Target: a Young's modulus of 276.4 GPa, within 9.0 GPa, among 11 crystals that contain magnesium. Calculations are PBEsol in VASP, one candidate per run. I collected the formation energy of the candidates from earlier calculations:

```
candidate            formation energy (eV/atom)
NaMgP (P4/nmm)                            -0.61
Mg6Se5S (P-62m)                           -1.28
Mg4ZnO5 (I4/m)                            -2.54
Mg3ZnO4 (Pm-3m)                           -2.47
Mg3SiGe2N6 (P31m)                         -0.65
Mg4Ag3AuSb4 (P-43m)                       -0.30
MgZnMo2O8 (P2)                            -2.14
CaMgS2 (R-3m)                             -1.83
MgSe (wurtzite)                           -1.22
Mg6SiGeSn (Imm2)                          -0.21
Mg3Hg2Se5 (I-4m2)                         -0.80
```

Previous results for crystals that contain magnesium link a higher formation energy with a lower Young's modulus in most cases, and I choose the next candidate with that in mind.

1. I started with CaMgS2 and got 108.9 GPa.
2. To bring the value up I chose Mg4ZnO5, whose formation energy of -2.54 eV/atom is lower. Its result is 276.7 GPa.

This is within tolerance, so the search ends here after two runs.